At which biaxial strain in the (100) plane does the band gap of Ga2AsP (Cm) reach 1.53 eV, within 0.01 eV? We answer this with calculations using r2SCAN in VASP. The runs are limited to -3, -2, -1 and 0 %.

The first run is at -3 %. It gives 1.06 eV. The first run used the setting at one end of the range, and its result was too low. Only settings on one side of it are left. The next run uses -1 %. It gives 1.53 eV. The result agrees with 1.53 eV within the tolerance. The search ends after two runs.